The task is to find, among 14 crystals of four elements, a crystal whose band gap is 5.000 eV, to within 0.100 eV. Each candidate is calculated in turn with DD-RSH-CAM in the unnamed plane-wave code. These calculations start from structures that had been relaxed with r2SCAN, not with the method used for the values themselves.

Each candidate's mean atomic mass is known in advance. The values are as follows.

```json
[
  {"candidate": "Mg2GaAgS4", "structure": "I-42m", "mean atomic mass (u)": 44.31},
  {"candidate": "Zr2TiGeO8", "structure": "I-4", "mean atomic mass (u)": 35.91},
  {"candidate": "Li2Al2SeS3", "structure": "C2", "mean atomic mass (u)": 30.37},
  {"candidate": "Zr2GeSnO8", "structure": "I-4", "mean atomic mass (u)": 41.81},
  {"candidate": "ZnBeTeSe", "structure": "P1", "mean atomic mass (u)": 70.24},
  {"candidate": "AlCdNO", "structure": "Pmc2_1", "mean atomic mass (u)": 42.35},
  {"candidate": "Sr2Sb2S3O2", "structure": "C2/m", "mean atomic mass (u)": 60.77},
  {"candidate": "CaTi2PbO6", "structure": "Pmm2", "mean atomic mass (u)": 43.90},
  {"candidate": "BaTi2PbO6", "structure": "Pmm2", "mean atomic mass (u)": 53.63},
  {"candidate": "Ba3SrNb2O9", "structure": "P-3m1", "mean atomic mass (u)": 55.29},
  {"candidate": "Zn3Be3Te4Se2", "structure": "P1", "mean atomic mass (u)": 74.29},
  {"candidate": "MgTi2PbO6", "structure": "Pmm2", "mean atomic mass (u)": 42.32},
  {"candidate": "Ca2AuBrO2", "structure": "R-3m", "mean atomic mass (u)": 64.84},
  {"candidate": "Ba2TaAsO6", "structure": "Fm-3m", "mean atomic mass (u)": 62.65}
]
```

For crystals of four elements, a higher mean atomic mass has mostly gone together with a smaller band gap in earlier results. We use this to decide which candidate to try.

1. First we calculate Mg2GaAgS4 and obtain 4.022 eV.
2. As the value falls short of the target, a crystal with a lower mean atomic mass is chosen next. This is Zr2TiGeO8, at 35.91 u, and the result is 6.195 eV.
3. A linear estimate from the two most recent results suggests a mean atomic mass of roughly 40.53 u. The closest candidate left is Zr2GeSnO8, at 41.81 u, which yields 6.616 eV.
4. Contrary to the rule of thumb, Zr2GeSnO8 takes us further from the target. This shows that the mean atomic mass is not the only thing that matters, and we go on. Since the value is too high, the next choice is CaTi2PbO6, whose mean atomic mass is higher at 43.90 u. The result is 5.034 eV.

So the answer is CaTi2PbO6, with a value of 5.034 eV. The search needed four runs.